The strain along [010] under uniaxial stress at which the volume per atom of TiAl6W (C2/m) reaches 15.143 Å³, within 0.020 Å³, is sought. It is determined by calculations with PBEsol in VASP 6.6.1. The available settings are restricted to -1.5, 0, +1.5 and +3 %.

The search is begun at 0 %, where 15.083 Å³ is found. So far the value is too low. It is known that stretching a crystal usually gives it more volume, and the search is therefore moved to +1.5 %, where 15.192 Å³ results. The results for 0 % and +1.5 %, two adjacent settings, bracket the target of 15.143 Å³, yet neither lies within the tolerance, so no setting can be given. Of the two, +1.5 % comes closest, with 15.192 Å³. The target is reached at about +0.8 % when a straight line is drawn between the two results.